The task is to find the shear strain between [001] and [110] at which MoSi2 (I4/mmm) has a mean nearest-neighbour distance of 2.5439 Å, allowing a deviation of 0.0010 Å. To do so, we perform calculations with HISS in the unnamed code. Only the settings 0, +1.8, +3.6 and +5.4 % are available for the calculations.

At 0 %, the calculated value is 2.5555 Å. Since the first run sat at the edge of the available settings and its value was too high, the remaining settings all lie on one side. Of these, +3.6 % is tried next and gives 2.5437 Å. With this result the target is met within the tolerance. In total the search required two runs. Interpolating between the calculated points, we expect exactly 2.5439 Å at about +3.54 %.